Finding which of the 13 tin-doped crystals has a substitution energy of 0.78 eV, within 0.09 eV, meant calculating the candidates one after the other, which I did with PET-OMat-S in UPET 0.3.1. For each candidate, the change in volume per atom is known from earlier calculations. Here they are:

| candidate | crystal structure | defect | change in volume (%) |
|---|---|---|---|
| Al3Ga2Sb5 | R3m | Sn-doped, cell of 30 atoms | 0.087 |
| Al5InN6 | Cm | Sn-doped, cell of 36 atoms | 1.961 |
| B5Sb2AsP2 | R3m | Sn-doped, cell of 30 atoms | -0.113 |
| Ga5InAs3P3 | Pm | Sn-doped, cell of 24 atoms | 3.360 |
| Al2In4SbAs5 | Cm | Sn-doped, cell of 24 atoms | 2.761 |
| Al2AsP | P3m1 | Sn-doped, cell of 36 atoms | 1.100 |
| AlGaPN | P3m1 | Sn-doped, cell of 36 atoms | 1.678 |
| In4SbAsP2 | P-42m | Sn-doped, cell of 32 atoms | 0.213 |
| PdSe2 | Pa-3 | Sn-doped, cell of 24 atoms | 4.688 |
| MnGa2S4 | I-4 | Sn-doped, cell of 35 atoms | 1.392 |
| SiC | zinc blende | Sn-doped, cell of 32 atoms | 3.054 |
| InP | I-4m2 | Sn-doped, −0.5% biaxial strain in the (001) plane, cell of 32 atoms | 0.121 |
| Sc3InN4 | I4/mmm | Sn-doped, cell of 32 atoms | -0.348 |

Since earlier results for tin-doped crystals show that a larger change in volume per atom mostly comes with a higher substitution energy, I let this guide the choice. The search began with Sn-doped AlGaPN, at 1.64 eV. That is too high, so next I took a crystal with a smaller change in volume per atom: Sn-doped In4SbAsP2, whose change in volume per atom is 0.213 %. It gave 0.84 eV. That makes this crystal the one being looked for, and the search stops here.